Finding the biaxial strain in the (001) plane at which VAg3O4 (C2/c) reaches a chosen volume per atom

Problem: at which biaxial strain in the (001) plane does the volume per atom of VAg3O4 (C2/c) reach 14.351 Å³, within 0.010 Å³? We answer this with r2SCAN calculations in the unnamed code. Calculations are available only at the following settings: -2.25, -1.5, -0.75 and 0 %.

We begin at 0 % and obtain 14.447 Å³. So far the result is too high. We know that stretching a crystal usually gives it more volume. Following that, the next run uses −0.75 % and yields 14.350 Å³. Since this result is within the tolerance of the target, no further run is needed.